The aim is to find the share of Ga replaced by In at which ScAl2Ga3N6 (Cm) has a formation energy of −1.05 eV/atom to within 0.02 eV/atom. Each run is a PBEsol calculation in Quantum ESPRESSO. No settings other than 0, 33.3, 66.7 and 100 % can be run.

The first run, at 66.7 %, gives −0.85 eV/atom.

The result is above the target. A run at 0 % shows which way to move, giving −1.05 eV/atom. That matches the target of −1.05 eV/atom within the tolerance, and the search stops here.